This page records a search for the pressure that gives Li2CuBi (Heusler) a volume per atom of 13.29 Å³, within 0.20 Å³. All runs were made with PBEsol in VASP 6.6.1. Runs can be performed at the following settings only: 0, 4, 8, 12 and 16 GPa.

First, 0 GPa is tried. This gives 16.43 Å³. Because pressure lowers the volume per atom, a value that is too high indicates on which side the next setting should lie. The setting 8 GPa was taken and yielded 14.41 Å³.

Linear estimation from the last two runs points to about 12.4 GPa, so 12 GPa is used as the nearest setting. This yields 13.76 Å³. The linear estimate from the last two runs is about 14.9 GPa. At 16 GPa, the closest setting available, 13.23 Å³ is obtained. With this, the target of 13.29 Å³ is met within the tolerance, and the search is ended.